Matching the longitudinal speed of sound of ZnHgTeSe (P3m1) to a target value through the share of Te replaced by S

The share of Te replaced by S at which the longitudinal speed of sound of ZnHgTeSe (P3m1) reaches 3.471 km/s, within 0.020 km/s, is sought by calculations with PBE in the unnamed code. No settings other than 0, 33.3, 66.7 and 100 % were considered in the runs.

At 66.7 %, the first run yields 3.368 km/s. With the value too low and only one run available, the direction is unknown. A second run is therefore made at 100 %, giving 3.483 km/s. This is within the tolerance, and the search is ended. For exactly 3.471 km/s, interpolation between the runs suggests a setting of about 96.5 %.